# Which of the crystals that contain nitrogen has the elastic constant C11 we want

We're looking among 16 crystals that contain nitrogen for one with an elastic constant C11 of 152.93 GPa, to within 20.00 GPa. We work through them one by one, using PET-MAD-S 1.6 in UPET.

From earlier calculations we already know the formation energy for every candidate. The table lists them.

| candidate | structure | formation energy (eV/atom) |
|---|---|---|
| InN | wurtzite | -0.1273 |
| GaIn5SbN5 | P3m1 | -0.0950 |
| B6P5N | P31m | -0.4306 |
| ScInBiN3 | I4mm | -0.3299 |
| HfMoCN | R3m | -0.8976 |
| Ga3SbN4 | P3m1 | -0.2070 |
| Ti2NbN3 | I4/mmm | -1.7032 |
| TaNb3VN5 | R3m | -1.1144 |
| Sc2Nb2CN3 | R-3m | -1.3383 |
| HfTi5N6 | P-6m2 | -1.8889 |
| Al2InN3 | I4/mmm | -0.7594 |
| MgGeN2 | R3m | -0.5439 |
| CsYCdN2 | P-4m2 | -0.4941 |
| AlGa4As3N2 | R3m | -0.3012 |
| Sr6GeSN2 | P4/mmm | -1.0020 |
| AlGa3In2N6 | P3m1 | -0.5735 |

Earlier results for crystals that contain nitrogen show that those with a higher formation energy mostly have a lower elastic constant C11. We can use that to guide the choice. We start with AlGa3In2N6, and its elastic constant C11 comes out at 293.79 GPa. Since the result is above the target, we pick GaIn5SbN5 with its higher formation energy of -0.0950 eV/atom. That gives 158.17 GPa. So the search stops here: this crystal is the one, found after two runs.